Which of the crystals that contain lithium has the wanted density

Task: pick out, from 13 crystals that contain lithium, one with a density of 11.75 g/cm³ (within 0.20 g/cm³). The density comes from AM05 runs in VASP, one crystal per run.

The mean atomic mass of each candidate is known in advance. Here it is.

| candidate | structure | mean atomic mass (u) |
|---|---|---|
| LiZr2PO6 | P4/mmm | 31.6 |
| LiAu | CsCl type | 102.0 |
| LiCu | CsCl type | 35.2 |
| RbLiSO | P3m1 | 35.1 |
| LiSiPb | P6_3/mmc | 80.7 |
| LiPN2 | I-42d | 16.5 |
| KLi2Sb | Heusler | 43.7 |
| LiInTe2 | R3m | 94.2 |
| LiAg | CsCl type | 57.4 |
| LiYCu2P2 | P-3m1 | 47.5 |
| NaLiSc2S4 | P4/mmm | 31.0 |
| Li5Y | P6/mmm | 20.6 |
| LiTaNCl | P-6m2 | 59.3 |

In crystals that contain lithium, mean atomic mass and density mostly move together. Those with a higher mean atomic mass tend to have a higher density. We choose with this in mind.

We begin with LiCu. It gives 4.73 g/cm³.

A higher mean atomic mass should bring the value up. So we try LiInTe2, at 94.2 u. The result is 4.77 g/cm³.

That is too low. So we pick a crystal with a higher mean atomic mass: LiAu, whose mean atomic mass is 102.0 u. It gives 11.63 g/cm³.

This crystal meets the target of 11.75 g/cm³. The search is complete.